# The share of Sb replaced by Bi at which B2SbAs (P-4m2) reaches a target lattice parameter c

Calculations with PBE in GPAW locate the share of Sb replaced by Bi at which the lattice parameter c of B2SbAs (P-4m2) comes to 5.203 Å, accepting a deviation of 0.007 Å. We compute this quantity only at 0, 25, 50, 75 and 100 %.

A first calculation at 0 % gives 5.058 Å. Because the first run sits at an extreme setting and its value falls short of the target, every remaining candidate lies on one side. The next run uses 50 % and yields 5.126 Å. Moving further, to 100 %, gives 5.202 Å, as the previous step went the right way but stopped short of the target. This result lies within the tolerance, and the search ends.

The runs appear below in the sequence in which we performed them.

| share replaced (%) | c (Å) |
|---|---|
| 0 | 5.058 |
| 50 | 5.126 |
| 100 | 5.202 |